We have 9 films that contain germanium and want one with a minimum direct gap of 0.6 eV, give or take 0.1 eV. The minimum direct gap is obtained from PBE calculations in the unnamed plane-wave code, for one candidate after another.

For reference, the table below lists the mean nearest-neighbour distance of every candidate, taken from earlier calculations.

| candidate | crystal structure | film | mean nearest-neighbour distance (Å) |
|---|---|---|---|
| Sc2GeTe3Se(100) | Imm2 | 11.6 Å | 2.7022 |
| HfGeO4(100) | Cmmm | 6.6 Å | 1.8984 |
| Si3GeSnC3(11-20) | P3m1 | 6.8 Å | 1.9515 |
| GeO2(001) | C2/m | 6.4 Å | 1.8259 |
| GeSnSb2Te5(010) | Cm | 12.4 Å | 2.8425 |
| GeSnTeSe(11-20) | R3m | 6.4 Å | 2.6639 |
| CaMgGe(110) | half-Heusler | 4.8 Å | 2.8040 |
| MgGeO3(001) | C2/m | 17.2 Å | 1.8130 |
| BaLi2GeS4(100) | I-42m | 6.7 Å | 2.3921 |

Earlier results for films that contain germanium show that those with a larger mean nearest-neighbour distance mostly have a smaller minimum direct gap. This guides the choice of the next candidate.

We start with GeO2(001), whose minimum direct gap comes out as 1.8 eV.

Too high. The next candidate, GeSnTeSe(11-20), has a larger mean nearest-neighbour distance (2.6639 Å) and gives 0.9 eV.

The value exceeds the target, so we turn to a crystal with a larger mean nearest-neighbour distance. For GeSnSb2Te5(010), at 2.8425 Å, the result is 0.6 eV.

The result for GeSnSb2Te5(010), 0.6 eV, lies within the tolerance, so we stop here.